Picking a crystal from crystals that contain oxygen by its electronic permittivity

Which of 15 crystals that contain oxygen had an electronic permittivity of 6.10, within 0.20? To find out, we calculated the electronic permittivity of one candidate at a time, using PBEsol in VASP.

For each candidate, the minimum direct gap was available from earlier calculations, and we gathered these values into the table below.

```
candidate          minimum direct gap (eV)
AlGaO3 (R-3c)                        2.991
AlGaO3 (R-3)                         4.189
NaClO3 (P2_13)                       5.625
CaCdSi2O6 (C2/c)                     3.796
LaCuSO (P4/nmm)                      1.573
HfGe2SnO8 (Cmmm)                     1.772
ZrTiO4 (Pnc2)                        3.137
NbPb2BiO6 (Amm2)                     1.744
GaInO3 (P6_3/mmc)                    1.764
SiGeP2O (Cc)                         1.244
LiAlGeO4 (I-4)                       4.276
SiP2O7 (P6_3/m)                      6.000
LuAlO3 (P3m1)                        3.153
MgGeO3 (R32)                         3.076
MgZnAl4O8 (F-43m)                    4.421
```

Our choice was guided by earlier results for crystals that contain oxygen. In those, a larger minimum direct gap had mostly come with a lower electronic permittivity.

1. Our first calculation was for LiAlGeO4, which gave 2.86.
2. The last value was too low, so we looked for a smaller minimum direct gap. With 1.772 eV, HfGe2SnO8 fit, and it gave 4.61.
3. We were below the target. Following the rule of thumb, we tried SiGeP2O, whose minimum direct gap of 1.244 eV is smaller. The result was 9.13.
4. We drew a straight line through the last two results. It reached the target at a minimum direct gap of about 1.598 eV, so we took LaCuSO, the closest remaining candidate at 1.573 eV. It gave 7.70.
5. A straight line through the last two results gave about 1.941 eV for the minimum direct gap we needed. The closest candidate still available was GaInO3, at 1.764 eV, and it gave 4.54.
6. The result was below the target. We therefore picked NbPb2BiO6, with a smaller minimum direct gap of 1.744 eV, and got 6.16.

Its result fell within the tolerance of the target, and we ended the search after six runs.